Among 8 films with (110) faces, one with an electron affinity of 3.320 eV (within 0.060 eV) is sought. Candidates are calculated one after the other with rev-vdW-DF2 in CP2K. Structural relaxation was done separately with PBEsol, and the relaxed structures were used as input. Earlier calculations provide band gap for all candidates, as summarised below.

```json
[
  {"candidate": "ScCuSe2(110)", "crystal structure": "I-42d", "film": "6.0 Å", "band gap (eV)": 1.177},
  {"candidate": "MgSiN2(110)", "crystal structure": "I-42d", "film": "4.9 Å", "band gap (eV)": 1.919},
  {"candidate": "GeS2(110)", "crystal structure": "I-42d", "film": "5.9 Å", "band gap (eV)": 1.894},
  {"candidate": "GaCuSe2(110)", "crystal structure": "I-42d", "film": "4.0 Å", "band gap (eV)": 1.786},
  {"candidate": "InAlN2(110)", "crystal structure": "I-42d", "film": "10.0 Å", "band gap (eV)": 1.012},
  {"candidate": "HfNiSi(110)", "crystal structure": "half-Heusler", "film": "4.0 Å", "band gap (eV)": 0.211},
  {"candidate": "In2O3(110)", "crystal structure": "C2/m", "film": "9.5 Å", "band gap (eV)": 0.918},
  {"candidate": "HfSnS4(110)", "crystal structure": "Imma", "film": "7.7 Å", "band gap (eV)": 0.875}
]
```

Earlier results for films with (110) faces indicate that those with a larger band gap mostly have a smaller electron affinity, and the choice was guided by this.

The search begins with GeS2(110). Its electron affinity comes out as 4.426 eV.

The value is too high. A candidate with a larger band gap, MgSiN2(110) at 1.919 eV, was calculated next and yields 3.342 eV.

The search therefore stops here, since this is the crystal that was sought.